This brief records a search among 10 crystals with the antifluorite structure for a density of 4.0 g/cm³ (tolerance 0.2 g/cm³). Each candidate is calculated in turn with SIESTA at the AM05 level. Each candidate is listed below together with its known mean atomic mass.

| candidate | mean atomic mass (u) |
|---|---|
| In2Ni | 96.1 |
| In2Cu | 97.7 |
| Mg2Pb | 85.3 |
| Cu2Te | 84.9 |
| V2Ni | 53.5 |
| Cu2Se | 68.7 |
| In2Au | 142.2 |
| Al2Au | 83.6 |
| Mg2Ge | 40.4 |
| Cu2S | 53.1 |

Earlier results for crystals with the antifluorite structure show that those with a higher mean atomic mass mostly also have a higher density. This relation guides the choice of the next candidate.

Calculation begins with In2Au, which gives 10.1 g/cm³. Being too high, the last result points to a lower mean atomic mass. V2Ni, with 53.5 u, is calculated next and gives 6.4 g/cm³. The value lies above the target. Moving to a lower mean atomic mass, the next choice is Mg2Ge (mean atomic mass: 40.4 u), with the result 3.1 g/cm³. On a linear estimate from the last two results, a mean atomic mass of roughly 44.0 u is required. The nearest remaining candidate is Cu2S, at 53.1 u, which yields 6.4 g/cm³. The search is concluded without success. On the evidence so far, and following the rule that directed the search, a mean atomic mass between 40.4 u and 53.1 u would be required. No candidate yet untried lies in that interval. The result nearest to it was 3.1 g/cm³, obtained for Mg2Ge.